Which of 10 crystals of space group Fd-3m has a density of 6.47 g/cm³, within 0.10 g/cm³? The density is calculated with PBE in VASP 6.6.1, one candidate at a time.

The candidates and their known mean atomic masses:

```
candidate	mean atomic mass (u)
Ir3O4	91.52
Fe3S4	42.25
Ta2Sn2O7	64.66
KAsO3	32.40
CsW2S6	76.99
Co3O4	34.40
SnS2	60.94
Lu2Zr2O7	58.58
Si3N4	20.04
Rh3O4	53.25
```

Earlier results for crystals of space group Fd-3m show that a higher mean atomic mass mostly goes with a higher density. This guides the choice.

The search starts with Ta2Sn2O7, which gives 7.66 g/cm³.

Since the result lies above the target, Rh3O4 comes next, with a lower mean atomic mass of 53.25 u. Its value is 7.51 g/cm³.

This is too high, so the next candidate has a lower mean atomic mass: Fe3S4, at 42.25 u. It gives 4.62 g/cm³.

The search ends without a match. The results so far and the rule that guided the search indicate that the wanted crystal should have a mean atomic mass between 42.25 u and 53.25 u, but no untried candidate falls in that range. The closest result was that of Rh3O4, at 7.51 g/cm³.